## Finding the thickness of a film with (100) faces that gives FeB2 (Pnma) a chosen mean nearest-neighbour distance

For FeB2 (Pnma), I searched for the thickness of a film with (100) faces that gives a mean nearest-neighbour distance of 1.8053 Å within 0.0020 Å, using calculations with PBEsol in GPAW 26.7.0. Runs were possible only at 4.8, 7.2, 9.6 and 11.9 Å, so I had to choose from these values.

The first calculation was at 4.8 Å, and the result was 1.7777 Å. Since I had started at one end of the range and the result was too low, I could only move in one direction. I chose 9.6 Å next, and it gave 1.8041 Å. The result is within the tolerance, which ended the search after two runs.